In this part we want to find the biaxial strain in the (001) plane at which the volume per atom of TiAlNi2 (Heusler) reaches 12.40 Å³, within 0.01 Å³. To answer this we ran calculations with r2SCAN in VASP 6.6.1. Our choice was restricted to the settings we could actually run, which were -1.6, -0.8, 0, +0.8 and +1.6 %.

The run at −1.6 % comes out at 12.36 Å³.

Our current value is too low. From physics we expect that stretching a crystal usually gives it more volume. Following that, we chose 0 %, and it gave 12.49 Å³.

A linear estimate based on the last two runs gives about −1.11 %. We ran −0.8 %, as close to that as possible, and obtained 12.42 Å³.

In the end no setting worked. The settings −1.6 % and −0.8 % are neighbours, and 12.40 Å³ falls between their results, yet both miss the tolerance. The nearest is −0.8 %, giving 12.42 Å³, and a linear interpolation puts the target at roughly −1.07 %.